Search over biaxial strain in the (0001) plane for a set minimum direct gap of SnC (wurtzite)

Goal for SnC (wurtzite): find the biaxial strain in the (0001) plane that gives a minimum direct gap of 0.591 eV, to within 0.009 eV. Runs are done in SIESTA at the optB88-vdW level. Runs can be done only at -0.75, 0, +0.75 and +1.5 %.

The first setting tried is 0 %, which gives 0.644 eV.
Too high so far, and one run does not show which way to go. A second run at +1.5 % gives 0.520 eV.
On a linear estimate the target lies at about +0.64 %. The closest setting that can be run is +0.75 %: 0.586 eV.
This meets the target of 0.591 eV. Search ends.